The target is a band gap of 1.8 eV for GaAlN2 (P3m1), within 0.1 eV, and the variable to adjust is the share of Ga replaced by In. Each run was a calculation with r2SCAN in the unnamed code. Only a fixed set of settings was available for the calculations, namely 0, 33.3, 66.7 and 100 %, so the answer has to be one of these.

The search began with a run at 100 %, giving 1.4 eV. The first run used the setting at one end of the available range, and the value it gave was too low. This meant that only the settings on one side of it were left to try, so the next run used 33.3 %, which gave 2.6 eV. A linear estimate based on the last two runs gives about 78 %. The nearest available setting is 66.7 %, and there the result is 2.0 eV. Although 1.8 eV falls between the results for the adjacent settings 66.7 % and 100 %, neither result is within the tolerance, so no suitable setting was found. The best available is 66.7 %, which gives 2.0 eV. A linear estimate between the two places the target at about 78 %.